This search determines the biaxial strain in the (001) plane that brings the mean nearest-neighbour distance of Ti2TaNbRu4 (P4/mmm) to 2.6524 Å, within 0.0020 Å. Calculations use PBEsol and are performed in VASP. Runs are available only at the following settings: 0, +0.8, +1.6 and +2.4 %.

Starting at 0 %, the result is 2.6479 Å. As stretching a crystal usually moves its atoms apart, a value that is too low indicates on which side to continue. The next run uses +1.6 % and yields 2.6653 Å. Bracket: 0 % to +1.6 %. Next setting: +0.8 %. Result: 2.6564 Å. No available setting meets the tolerance. The target of 2.6524 Å falls between the results for 0 % and +0.8 %, which are adjacent settings. Closest result: 2.6564 Å, with +0.8 %. A straight line between the two results gives the target at approximately +0.42 %.